Worked exercise: using r2SCAN in the unnamed code, determine the share of Zr replaced by W for which the lattice parameter a of ZrO2 (P2_1/c) equals 4.867 Å to within 0.030 Å. The settings at which a run can be made are 0, 25, 50, 75 and 100 %, and none besides.

At 50 % the calculation gives 5.046 Å. Since the result is too high and its trend is not yet known, a second calculation is carried out at 0 %, giving 5.154 Å. This was a step in the wrong direction. A run at 75 %, on the other side, returns 4.963 Å. The direction was correct but the distance too small, so 100 % comes next, giving 4.798 Å. No available setting meets the tolerance. The target, 4.867 Å, falls between the results at the neighbouring settings 75 % and 100 %, and the nearer of them is 100 %, giving 4.798 Å. Interpolating linearly between the two, we would reach the target at roughly 90 %.